### The biaxial strain in the (010) plane at which Al3In3As2P4 (Cm) reaches a target effective hole mass

At which biaxial strain in the (010) plane does the effective hole mass of Al3In3As2P4 (Cm) come to 0.307 mₑ, within 0.004 mₑ? We determine this with PBEsol in GPAW. Only the settings -0.8, 0, +0.8 and +1.6 % are open to calculation.

At +0.8 %, the first run yields 0.238 mₑ. Since the result is too low and one run does not fix the direction, a second run follows at +1.6 %. It gives 0.225 mₑ.

The last step goes the wrong way, so we turn to 0 %, on the other side, and obtain 0.249 mₑ. This moves toward the target without reaching it, so the next run lies further on, at −0.8 %. It gives 0.307 mₑ. With this value inside the tolerance, no further run is needed.